Which of 14 crystals that contain fluorine has a maximum zone-centre phonon frequency without LO shift of 445.74 cm⁻¹, within 10.00 cm⁻¹? The maximum zone-centre phonon frequency without LO shift is calculated with PET-OMat-S in UPET, one candidate at a time.

Earlier calculations give the following values of mean nearest-neighbour distance for the candidates:

```
candidate    structure  mean nearest-neighbour distance (Å)
Cs2TlNiF6        Fm-3m                                 2.32
Cs4Ni3HgF12       R-3m                                 2.27
CaCoF6            R-3m                                 1.90
BaCoF6            R-3m                                 1.94
K2CoAgF6         Fm-3m                                 2.16
RbKVF6           F-43m                                 2.13
ZnIn2F4         I4/mmm                                 2.30
SrCoF6            R-3m                                 1.92
Ti3C2F           P-4m2                                 2.20
MnZnF4          I4_1/a                                 2.01
AgF          rock salt                                 2.51
CoSnF6           Fm-3m                                 2.00
MnWF6              R-3                                 2.04
VCuI2F            P2/m                                 2.47
```

Earlier results for crystals that contain fluorine show that a larger mean nearest-neighbour distance mostly goes with a lower maximum zone-centre phonon frequency without LO shift. This guides the choice among the candidates. Starting with VCuI2F gives 260.78 cm⁻¹. The result is too low, so K2CoAgF6 follows, with a smaller mean nearest-neighbour distance of 2.16 Å. It yields 513.27 cm⁻¹. The last two results, joined by a straight line, reach the target at a mean nearest-neighbour distance of about 2.24 Å. Of the remaining crystals, Cs4Ni3HgF12 with 2.27 Å is closest. It gives 444.15 cm⁻¹. The result is within the tolerance, and this crystal is the one sought.